A search through crystals that contain bromine for a given refractive index

This search covers 8 crystals that contain bromine. The goal is a refractive index of 1.845, within 0.009. Candidates are calculated one at a time with PBEsol in VASP. Earlier calculations give the minimum direct gap of every candidate. These values are listed below.

```
candidate           structure  minimum direct gap (eV)
Cs2SnBr4Cl2            I4/mmm                      1.4
SrBr2                fluorite                      4.3
Cs2BrCl                P4/mmm                      4.6
CsCdBr3              P6_3/mmc                      2.8
Na4BrCl3                Pm-3m                      4.7
KLaBrN                    R3m                      2.5
Na2BrCl                P4/mmm                      4.5
CsSrBr3      cubic perovskite                      4.4
```

The choice is guided by earlier results for crystals that contain bromine. In those, the minimum direct gap and the refractive index mostly move in opposite directions. A larger minimum direct gap therefore points to a lower refractive index.

First comes KLaBrN. The calculated refractive index is 2.218. Too high. We move to a larger minimum direct gap and choose Na4BrCl3 (4.7 eV). The result is 1.631. The result is below the target. The next candidate should have a smaller minimum direct gap. We take CsCdBr3, whose minimum direct gap is 2.8 eV. It gives 1.887. This is too high. So we pick a crystal with a larger minimum direct gap: SrBr2, with 4.3 eV. It gives 1.852. The tolerance is met. We have found the crystal we were looking for.